**Pressure required for a given mean nearest-neighbour distance of Sc3InO6 (Pm)**

The question is which pressure brings the mean nearest-neighbour distance of Sc3InO6 (Pm) to 2.056 Å, within 0.001 Å. It is answered by r2SCAN calculations carried out with VASP 6.6.1. Runs are available at 0, 2, 4 and 8 GPa and at no intermediate or further settings.

Starting at 0 GPa, the calculated value is 2.063 Å. It is known that pressure usually brings the atoms closer together. With the current value too high, this points to 4 GPa as the next setting. The run gave 2.048 Å. A linear estimate from the last two results gives about 1.9 GPa. The closest setting that can be used is 2 GPa, and it gives 2.055 Å. This is sufficiently close to the target of 2.056 Å, so the search ends after three runs.